Search over biaxial strain in the (0001) plane for Ba2LaSbO6 (R-3). Target mean nearest-neighbour distance: 2.2115 Å within 0.0020 Å. Each run is a PET-OMat-S calculation in UPET 0.3.1. Calculations can be done for -2, -1, 0, +1 and +2 % and for no other settings.

Starting point: -2 %. Result: 2.2037 Å. The value so far is too low. It is known that stretching a crystal usually moves its atoms apart. So the next setting is 0 %. It gives 2.2202 Å. The last two points on a straight line give about -1.1 % for the target. The run goes to -1 %, the nearest option, and gives 2.2112 Å. The value is within the tolerance. The target was 2.2115 Å. Runs made: three runs.